At which biaxial strain in the (001) plane does the maximum zone-centre phonon frequency without LO shift of LiInO2 (I4_1/amd) reach 500.2 cm⁻¹, within 4.0 cm⁻¹? Calculations with PBE in VASP answer this. The data set covers -1.2, 0, +1.2 and +2.4 % and no other settings.

Run 1 is at +2.4 %. The result is 487.9 cm⁻¹. The first result, from an end setting, was too low. Settings on one side are all that is left. We try +1.2 % next. The result is 501.2 cm⁻¹. This is within the tolerance. The search ends here. The runs can be interpolated. This puts exactly 500.2 cm⁻¹ at about +1.29 %.